Here the question is which of 11 crystals that contain sodium gives a formation energy of −1.213 eV/atom. A deviation of 0.090 eV/atom is allowed. The formation energy is calculated candidate by candidate, using SevenNet-l3i5 in SevenNet. The table below shows the volume per atom for each candidate. These values come from earlier calculations.

```
candidate	structure	volume per atom (Å³)
NaBrF6	R-3	14.1
Na2CaZrS4	Pc	21.8
Na2ZnPt	P4/mmm	19.9
NaLi2F3	Immm	10.1
NaLaPd10	P6/mmm	18.7
NaInO	P4/mmm	16.5
Na2TaNbO6	Pm	12.9
Na2SnPbO4	P-6m2	16.4
NaHf2BiO6	Fm-3m	13.9
Na2AlGaO4	P-3m1	12.1
BaNa4SrCd2Sb4	Pm	31.0
```

Among crystals that contain sodium, a larger volume per atom mostly goes with a higher formation energy. Earlier results show this. We use it to pick the next candidate.

First comes NaHf2BiO6. Its result is −2.525 eV/atom.

The result is below the target. A crystal with a larger volume per atom is needed. Na2CaZrS4 has a volume per atom of 21.8 Å³, and it gives −1.536 eV/atom.

That is too low. So the next crystal should have a larger volume per atom. The choice is BaNa4SrCd2Sb4, with a volume per atom of 31.0 Å³. It gives −0.630 eV/atom.

In all, three runs were made. None of them gave the wanted crystal. By the rule that guided the search, its volume per atom should be between 21.8 Å³ and 31.0 Å³. No untried candidate has a volume per atom in that range. The closest value, −1.536 eV/atom, was found for Na2CaZrS4.